Search over 16 crystals that contain lanthanum for a bulk modulus of 149.8 GPa, within 6.0 GPa. One MACE-MPA-0 calculation per candidate, run in MACE 0.3.16. Each candidate's volume per atom is already known from earlier calculations, as listed below.

| candidate | volume per atom (Å³) |
|---|---|
| LaCo3Ni2 (Cmmm) | 14.5 |
| LaYBr3Cl3 (P3) | 29.1 |
| La4ZrHf2O12 (R-3) | 13.9 |
| La2Tl2Sb2O (Imm2) | 29.0 |
| RbLaMg4As4 (P2/m) | 26.1 |
| LaScAl2O6 (P4/mmm) | 10.4 |
| LaLuO3 (P6_3/mmc) | 16.2 |
| La2AgIrSb2 (R3m) | 27.9 |
| NaLaRu2O6 (P4/mmm) | 12.5 |
| La2MnGa6 (Fm-3m) | 20.3 |
| KLaRu2O6 (Amm2) | 12.7 |
| La2Al8Mo (P4/mmm) | 20.9 |
| Ba3LaTaAl3O12 (Amm2) | 12.6 |
| LaNbAlPbO6 (P4_2/mmc) | 12.5 |
| LiLa5Si4 (Amm2) | 27.9 |
| La3ScO6 (R3) | 17.8 |

Among crystals that contain lanthanum, a larger volume per atom has mostly gone with a lower bulk modulus in earlier results. The search uses this to pick candidates.

1. First candidate: LaNbAlPbO6, bulk modulus 189.1 GPa.
2. The result is too high. Moving to a larger volume per atom, LaLuO3 at 16.2 Å³ gives 125.0 GPa.
3. A linear estimate puts the target at a volume per atom of about 14.8 Å³. LaCo3Ni2 comes nearest with 14.5 Å³ and yields 125.7 GPa.
4. To bring the value up, Ba3LaTaAl3O12 is chosen for its smaller volume per atom (12.6 Å³). Result: 147.1 GPa.

This crystal matches the target within the tolerance, which ends the search after four runs.